The question is which of 10 crystals of space group Pnma that contain boron has a density of 7.132 g/cm³, to within 0.070 g/cm³. Candidates are calculated one after the other with PET-OMat-S in UPET 0.3.1. For each candidate the mean atomic mass is known in advance, as listed below.

| candidate | mean atomic mass (u) |
|---|---|
| CoB | 34.87 |
| Co3B | 46.90 |
| MnB | 32.87 |
| Ni3B | 46.72 |
| TiB | 29.34 |
| MnCoB | 41.56 |
| Fe2NiB | 45.30 |
| NiB | 34.75 |
| Co2NiB | 46.84 |
| FeB | 33.33 |

Among crystals of space group Pnma that contain boron, the mean atomic mass and the density mostly rise together, according to earlier results. The search uses this relation.

First, MnB is examined. Its density is 6.516 g/cm³. The target lies above this value. The next crystal should have a higher mean atomic mass, and NiB, at 34.75 u, is chosen. Its result is 7.173 g/cm³. This is the crystal that was looked for. No further candidate needs to be examined.